The question is which of 11 crystals of space group R3 that contain oxygen has a density of 5.62 g/cm³, to within 0.08 g/cm³. The density is calculated for one candidate at a time with SIESTA at the optB88-vdW level. The candidates, together with their mean atomic mass, already known, are set out below.

```
candidate,mean atomic mass (u)
V2AgSbO6,42.75
Sc2GaInO6,37.04
La3ScO6,55.77
TiZn2GeO6,34.73
Sc2TiGeO6,30.64
BaScAlB2O7,28.57
Ti2AgSbO6,42.14
Zn2SiSnO6,37.35
Li2TaNbO6,38.37
LuAlGa2O6,43.74
ScIn3O6,48.54
```

For crystals of space group R3 that contain oxygen, previous results indicate that the density tends to be higher when the mean atomic mass is higher. This tendency informs which candidate is tried.

1. For BaScAlB2O7, the first crystal calculated, the density is 2.90 g/cm³.
2. The value lies below the target, and ScIn3O6, whose mean atomic mass of 48.54 u is higher, is tried next. The result is 6.19 g/cm³.
3. On a linear estimate from the last two results, the target corresponds to a mean atomic mass of roughly 45.08 u. The closest remaining candidate is LuAlGa2O6, at 43.74 u, which yields 6.75 g/cm³.
4. The calculation for LuAlGa2O6 runs counter to the rule of thumb and takes the result further from the target. Clearly, the mean atomic mass is not the whole story, and the search continues. Being too high, the result points towards a lower mean atomic mass. The choice falls on TiZn2GeO6 (34.73 u), which gives 5.63 g/cm³.

The target of 5.62 g/cm³ is matched to within the tolerance, and the search among the crystals stops here.